## Screening crystals that contain molybdenum for a target mean nearest-neighbour distance

The aim is to identify which of 15 crystals that contain molybdenum has a mean nearest-neighbour distance of 2.686 Å, within 0.020 Å. The mean nearest-neighbour distance is calculated for one candidate at a time, using r2SCAN in the unnamed plane-wave code.

Each candidate is listed below together with its mean atomic mass, which is already known.

```
candidate,structure,mean atomic mass (u)
Al2W5Mo,P-4m2,133.6
TiMo2N,P4/nmm,63.4
Ti3Mo2,R-3m,67.1
CuRuMo2,Cmmm,89.1
CuPtMo2,Pmm2,112.6
HfMoSi,Fmmm,100.8
WMo3N4,Cm,66.0
GaMo2C,P6_3/mmc,68.4
MoN,WC type,55.0
TiMo3,Immm,83.9
W3MoSi8,Cmmm,72.7
TiMoSi4,F222,42.7
W7Mo,C2/m,172.9
TaNb2Mo3,P4/mmm,109.1
NbCo2Mo,Cmmm,76.7
```

For crystals that contain molybdenum, previous results indicate that the mean nearest-neighbour distance is mostly larger where the mean atomic mass is higher. The next candidate is chosen on this basis. The first candidate is TiMoSi4, whose mean nearest-neighbour distance comes out as 2.503 Å. This is too low, so a crystal with a higher mean atomic mass is chosen next: W3MoSi8, with a mean atomic mass of 72.7 u. It gives 2.586 Å. On a linear estimate from the last two results, the target corresponds to a mean atomic mass of about 108.8 u. The candidate nearest to this is TaNb2Mo3, at 109.1 u, and the calculation gives 2.785 Å. A linear estimate from the two most recent results puts the target near a mean atomic mass of 91.0 u. The nearest remaining candidate is CuRuMo2 (89.1 u), which yields 2.671 Å. This crystal is therefore the one sought, and the search ends after four runs.